Which of the crystals that contain yttrium has the desired effective hole mass

Which of 11 crystals that contain yttrium has an effective hole mass of 0.912 mₑ, within 0.080 mₑ? To answer this, GLLB-SC calculations are run in GPAW on one candidate after another. The crystal structures were not relaxed with the method used for the properties but, in a preceding step, with PBE. The following table collects the minimum direct gap of every candidate, taken from earlier calculations.

| candidate | structure | minimum direct gap (eV) |
|---|---|---|
| Cs2YAgCl6 | Fm-3m | 6.866 |
| YTlS2 | R-3m | 3.930 |
| YAl3Ga2N6 | P3m1 | 3.655 |
| Y2O3 | R-3c | 8.261 |
| Na2YAuCl6 | Fm-3m | 4.293 |
| Y4MgZnSe8 | F-43m | 1.843 |
| YScIn2N4 | Fmmm | 2.365 |
| NaYS2 | R-3m | 5.159 |
| Y2O3 | P-3m1 | 7.570 |
| RbYS2 | R-3m | 5.195 |
| YAl2N3 | Cm | 4.301 |

For crystals that contain yttrium, it is known from earlier results that the minimum direct gap and the effective hole mass mostly rise together: those with a larger minimum direct gap tend to have a larger effective hole mass. This served as a guide in choosing.

1. The search begins with YScIn2N4, for which the calculation gives 0.601 mₑ.
2. As this is below the target, the next candidate is YTlS2, whose minimum direct gap of 3.930 eV is larger. Its calculation yields 0.390 mₑ.
3. With YTlS2, the result moved in the direction opposite to the one suggested by the minimum direct gap. The rule of thumb is thus only approximate, and the search proceeds. With the result too low, NaYS2 is chosen next for its larger minimum direct gap of 5.159 eV. It gives 0.693 mₑ.
4. The value falls short of the target, and the search therefore moves to a larger minimum direct gap. For RbYS2, with a minimum direct gap of 5.195 eV, the result is 0.705 mₑ.
5. This is too low, so a crystal with a larger minimum direct gap is tried next: Cs2YAgCl6, whose minimum direct gap is 6.866 eV. It gives 0.946 mₑ.

This value meets the target within the tolerance, so this crystal is the one being looked for.